Aim: to find the strain along [001] under uniaxial stress at which the mean nearest-neighbour distance of Ca3CdF8 (Cmmm) reaches 2.352 Å, within 0.002 Å. Method: SevenNet-l3i5 calculations in SevenNet 0.13.0. The available settings are limited to -3, -2, -1 and 0 %, and each run uses one of these.

The first run is made at 0 % and gives 2.385 Å. At this stage the result is too high, and stretching a crystal usually moves its atoms apart. Setting -2 % is therefore run next. It gives 2.363 Å.

Estimate (straight line through the last two runs): about -3.0 %. Next run at -3 %, nearest available. Result: 2.352 Å. With this result inside the tolerance, the search is concluded.